# Screening films with (100) faces for a given ionisation energy

Problem: which of 10 films with (100) faces has an ionisation energy of 5.53 eV within 0.06 eV? The ionisation energy is calculated one candidate at a time with LDA in CP2K. Structures: relaxed with PBE prior to these calculations. The band gap of each candidate is known from earlier calculations and is listed below.

\begin{tabular}{lrrr}
\hline
candidate & crystal structure & film & band gap (eV) \\
\hline
Ga2In3As5(100) & I-4m2 & 4.3 Å & 1.0 \\
In5Sb3As2(100) & I-4m2 & 4.6 Å & 0.8 \\
CaMnO3(100) & Pnma & 5.4 Å & 0.7 \\
GaInAsP(100) & Pmn2\_1 & 4.1 Å & 1.7 \\
Ga5AsP4(100) & Imm2 & 7.9 Å & 1.2 \\
GaInTeSe(100) & C2 & 4.2 Å & 1.2 \\
GaInSbAs(100) & Pmm2 & 15.3 Å & 0.2 \\
LaAl2BiO6(100) & I-42m & 8.1 Å & 2.1 \\
Al2O3(100) & Pbcn & 3.5 Å & 2.9 \\
Al2In3Sb3As2(100) & Imm2 & 8.9 Å & 0.6 \\
\hline
\end{tabular}

For films with (100) faces, earlier results indicate that the ionisation energy is mostly higher where the band gap is larger. The search uses this as a guide.

Run 1: LaAl2BiO6(100), 6.29 eV.

The value is above the target, which calls for a smaller band gap. Ga5AsP4(100), at 1.2 eV, gives 5.39 eV.

The result falls short of the target. The next candidate has a larger band gap: GaInAsP(100) (1.7 eV), giving 5.49 eV.

With 5.49 eV, GaInAsP(100) meets the target of 5.53 eV after three runs.